Finding the strain along [110] under uniaxial stress that gives GeSn3C2 (I-4m2) a chosen density

The question is at which strain along [110] under uniaxial stress the density of GeSn3C2 (I-4m2) reaches 6.364 g/cm³, within 0.004 g/cm³. Calculations with PBEsol in VASP 6.6.1 answer it. Runs are available only at the following settings: -2, -1, 0, +1 and +2 %.

A first calculation at −2 % yields 6.449 g/cm³.

The value so far is too high. It is known that stretching a crystal usually lowers its density. The next setting is chosen on the side this points to. That setting is −1 %. It gives 6.430 g/cm³.

A straight line through the two latest points reaches the target at roughly +2.5 %. The setting +2 % comes closest. The run there gives 6.365 g/cm³.

The result matches the target of 6.364 g/cm³ within the tolerance. The search stops after three runs.

Every run is listed in the table that follows. The rows keep the order in which the runs were made.

```
strain (%)  density (g/cm³)
−2                    6.449
−1                    6.430
2                     6.365
```